# Finding the biaxial strain in the (0001) plane at which Al5InN6 (P31m) reaches a target band gap

The question is at which biaxial strain in the (0001) plane the band gap of Al5InN6 (P31m) reaches 4.20 eV, within 0.02 eV. This can be answered with calculations using HSE06 in the unnamed code. All structures used here come from an earlier relaxation with PBE. Of all the settings one might want, only -3, -1.5, 0, +1.5 and +3 % can actually be computed.

I started at -1.5 %, which gives 4.26 eV. Too high so far. To see which way the value moves, a second run at +1.5 % is needed, and it gives 3.95 eV.

With the target between the values at -1.5 % and +1.5 %, the next setting is 0 %. The result is 4.20 eV. This result is close enough to 4.20 eV, and the search ends after three runs.